Among 11 crystals that contain vanadium, we look for one with a degree of spin polarisation near the Fermi level of 101.2 %, within 4.0 %. The degree of spin polarisation near the Fermi level is calculated with LAK using VASP, for one candidate after another. These calculations start from structures that had been relaxed with PBEsol, not with the method used for the values themselves.

We start from the mean atomic mass, which is known for all candidates. It is listed here:

```
candidate	structure	mean atomic mass (u)
VMnSb2	P-3m1	87.4
HfVCu2O4	P4/mmm	52.6
Ba2VSbO6	Fm-3m	54.3
VPd3	I4/mmm	92.6
VWCN	I-4m2	65.2
Mg4VN4	P-43m	22.7
VWO5	Amm2	45.0
ZrHfVSe6	P3m1	88.3
Hf2Ti2VN5	I4mm	57.4
HfV	WC type	114.7
Sm2VZnO6	P4/mmm	51.3
```

Earlier results for crystals that contain vanadium show that those with a higher mean atomic mass mostly have a lower degree of spin polarisation near the Fermi level, and this guides the choice of candidates. Our first choice is HfVCu2O4, and its degree of spin polarisation near the Fermi level turns out to be 21.9 %. That is too low, so the next candidate should have a lower mean atomic mass: Mg4VN4, at 22.7 u. It gives 100.0 %. With this result the search ends: this crystal is the one that was looked for.